Among 10 crystals of the NiAs type, we look for a lattice parameter a of 3.968 Å, allowing 0.050 Å. Candidates are calculated one after another with optB88-vdW in SIESTA 5.4.2. The candidates and their known mean atomic mass are as follows.

```
candidate  mean atomic mass (u)
ZrN                       52.62
ScS                       38.51
NiSn                      88.70
NbN                       53.46
GeTe                     100.11
HgTe                     164.09
SrO                       51.81
MoN                       54.98
NaSb                      72.38
ScTe                      86.28
```

Since earlier results for crystals of the NiAs type mostly pair a higher mean atomic mass with a larger lattice parameter a, we choose candidates accordingly.

Starting with MoN, we obtain a lattice parameter a of 2.873 Å.

The result is below the target. Next is GeTe, with a higher mean atomic mass of 100.11 u, giving 4.246 Å.

Drawing a straight line through the latest two results gives a mean atomic mass of about 90.97 u. We calculate NiSn (88.70 u) and obtain 3.996 Å.

That matches the target of 3.968 Å, so this is the crystal sought.